For ScAl3N4 (P-43m), the strain along [110] under uniaxial stress is varied until the volume per atom reaches 11.67 Å³, within 0.01 Å³. Each value comes from PBE in Quantum ESPRESSO 7.5. Runs are restricted to -1.6, -0.8, 0, +0.8 and +1.6 %, and no other settings can be requested.

The first run, at 0 %, gives 11.63 Å³. Stretching a crystal usually gives it more volume. With the value so far too low, the search continues at +0.8 %, which yields 11.67 Å³. This meets the target of 11.67 Å³ within tolerance, and the search ends after two runs in total.